# Choice of biaxial strain in the (0001) plane for a target volume per atom in InAg (P3m1)

I ask at which biaxial strain in the (0001) plane the volume per atom of InAg (P3m1) reaches 21.84 Å³, within 0.03 Å³, and answer it with MACE-MPA-0 calculations in MACE 0.3.16. Calculations can be done at 0, +0.8, +1.6 and +2.4 % and at no other settings.

I start at 0 % and obtain 21.63 Å³. With the value too low at this point, I use the fact that stretching a crystal usually gives it more volume. Accordingly I run +0.8 % next, which gives 21.78 Å³. The direction was right but the step too short. At +1.6 %, further on, the result is 21.95 Å³. I end the search without a match. Between +0.8 % and +1.6 %, two neighbouring settings, the result passes 21.84 Å³, yet both fall outside the tolerance. Of the two, +0.8 % comes closest with 21.78 Å³. Interpolating linearly, I place the target at about +1.08 %.